Progress on adjusting biaxial strain in the (100) plane to bring the density of AlIn2N3 (Cmc2_1) to a target value

The question for AlIn2N3 (Cmc2_1) is at which biaxial strain in the (100) plane its density reaches 5.848 g/cm³, within 0.010 g/cm³. We answer it with SevenNet-0 calculations in SevenNet. The calculations can be done at 0, +0.75, +1.5 and +2.25 % and at no other settings.

At +2.25 %, the starting point, the result is 5.702 g/cm³. Our current value was too low. Physics helps here: stretching a crystal usually lowers its density. That fixes the side of the next setting, +1.5 %, and the run there gave 5.758 g/cm³. A straight line through the last two runs reaches the target at about +0.29 %. The nearest setting available is 0 %, and it gives 5.868 g/cm³. The target lies between the results at 0 % and +1.5 %, so the next run is at +0.75 %, between the two. It gives 5.814 g/cm³. No available setting meets the tolerance. The neighbours 0 % and +0.75 % bracket the target of 5.848 g/cm³, yet both miss it. Of the two, 0 % comes closest with 5.868 g/cm³, and interpolating linearly between them puts the target near +0.28 %.

The runs described so far are summarised below, in the order in which we made them.

| strain (%) | density (g/cm³) |
|---|---|
| 2.25 | 5.702 |
| 1.5 | 5.758 |
| 0 | 5.868 |
| 0.75 | 5.814 |